We have been working through 9 crystals that contain oxygen to find one with a static permittivity of 42, within 1, by calculating the static permittivity of each candidate in turn with PBE in VASP. Previous calculations provide the band gap for all candidates, which are summarised in the table that follows.

<table>
<tr><th>candidate</th><th>band gap (eV)</th></tr>
<tr><td>KClO3 (R3m)</td><td>5.2</td></tr>
<tr><td>K2ZrAlBO6 (R3m)</td><td>3.5</td></tr>
<tr><td>TiGe3O8 (Immm)</td><td>1.6</td></tr>
<tr><td>NaTiAgWO6 (R3)</td><td>1.7</td></tr>
<tr><td>Mg2SiO4 (spinel)</td><td>4.8</td></tr>
<tr><td>La2AlGaO6 (R-3)</td><td>4.3</td></tr>
<tr><td>NaSbO2 (C2/c)</td><td>1.5</td></tr>
<tr><td>ZrGeO4 (P2_1)</td><td>3.0</td></tr>
<tr><td>ZrHfSi2O8 (I-4m2)</td><td>4.7</td></tr>
</table>

Since earlier work on crystals that contain oxygen found that a larger band gap usually accompanies a lower static permittivity, the candidates were chosen with this in mind. A first calculation, for ZrHfSi2O8, yielded a static permittivity of 13. This is too low, so we turned next to a crystal with a smaller band gap, namely NaTiAgWO6, whose band gap is 1.7 eV. It gave 55. From a linear estimate based on the last two results we expected the target near a band gap of 2.6 eV, so we took ZrGeO4, the closest remaining candidate at 3.0 eV, and obtained 22. No crystal matching the target of 42 was found. According to the rule that steered the search and the values computed so far, the wanted crystal would have a band gap somewhere between 1.7 eV and 3.0 eV, and the untried candidates all lie outside this window. The result closest to it was NaTiAgWO6's, at 55, after three runs in all.